Searching crystals that contain calcium for a target electronic permittivity

We look for a crystal among 13 crystals that contain calcium with an electronic permittivity of 9.2. A result within 0.1 counts. Each candidate is calculated on its own with PBEsol in the unnamed code.

The table below lists the band gap of each candidate. These values come from earlier calculations.

```
candidate	structure	band gap (eV)
CsCaF3	cubic perovskite	7.10
BaCaSn2O6	P4/mmm	1.27
CaGeO3	R-3	3.91
CaTiO3	R3c	2.85
CaZnSi2O6	C2/c	4.15
CaIn2Te4	I-4	1.10
Ca2CdO3	P-3m1	2.44
CaI2	Pnnm	3.34
Ba2Sr2CaO5	Cm	2.33
SrCa3Nb2O9	P-3m1	3.04
CaO	rock salt	3.54
Ca2ZrHfO6	P4/mmm	3.42
CaF2	Pnma	7.71
```

The choice was guided by earlier results for crystals that contain calcium. In that group, those with a larger band gap mostly have a lower electronic permittivity.

1. First we calculate Ca2CdO3. It gives 4.4.
2. The result is below the target. The next candidate should have a smaller band gap. We choose CaIn2Te4, at 1.10 eV. It gives 9.2.

This is within the tolerance of the target. So this is the crystal we were looking for.